This section records a search among 9 crystals of space group P-42m that contain oxygen for one with a band gap of 3.45 eV, with a tolerance of 0.20 eV. Candidates are calculated one after another with PBE using Quantum ESPRESSO.

The following table lists the volume per atom of the candidates, drawn from calculations carried out earlier.

| candidate | volume per atom (Å³) |
|---|---|
| Zr3HfO8 | 11.492 |
| ZrTiGe2O8 | 10.629 |
| Hf2TiNbO8 | 10.857 |
| Hf2TiGeO8 | 10.505 |
| Zr2HfGeO8 | 11.004 |
| ZrHf2TiO8 | 11.010 |
| ZrTiNb2O8 | 10.756 |
| Zr2HfTiO8 | 11.060 |
| ZrHf3O8 | 11.387 |

The choice is guided by earlier results for crystals of space group P-42m that contain oxygen: within that group, those with a larger volume per atom mostly show a larger band gap.

The first calculation, for Hf2TiNbO8, yields 0.00 eV.

Since the result falls short of the target, Zr3HfO8 is chosen next for its larger volume per atom of 11.492 Å³. Its value is 4.15 eV.

The last two results, taken on a straight line, point to a volume per atom of about 11.385 Å³. Of those still untried, ZrHf3O8 (11.387 Å³) lies closest, and it gives 4.50 eV.

The value for ZrHf3O8 departs from the target, contrary to expectation from its volume per atom. Other factors play a part, and the search proceeds. Since the result exceeds the target, Zr2HfTiO8 is chosen next for its smaller volume per atom of 11.060 Å³. Its value is 3.41 eV.

This is the crystal sought, as its value is close enough to 3.45 eV.